You want to know what thickness of a film with (110) faces brings the mean nearest-neighbour distance of MgCdSe2 (I-42d) to 2.5232 Å, give or take 0.0020 Å. I find out with PBEsol in VASP. The available runs cover 4.2, 8.5, 12.7 and 17 Å, with nothing in between.

I start at 8.5 Å and get 2.5450 Å. The value is too high. With only one run I cannot tell the direction, so I try 4.2 Å next and get 2.5219 Å. This meets the target 2.5232 Å within the tolerance, so no further runs are needed.